We determine the biaxial strain in the (010) plane at which Co8PdRu (P2/m) has a volume per atom of 11.38 Å³. The tolerance is 0.02 Å³. Calculations use MACE-MPA-0 as implemented in MACE. Calculations are available only at -3, -2, -1 and 0 %.

The first run, at 0 %, gives 11.81 Å³.

The result to date is too high. The next step follows from the fact that stretching a crystal usually gives it more volume. Setting −2 % gives 11.51 Å³.

A linear estimate places the target near −2.9 %. The closest available setting is −3 %. The run gives 11.38 Å³.

This agrees with the target within the tolerance, and the search ends.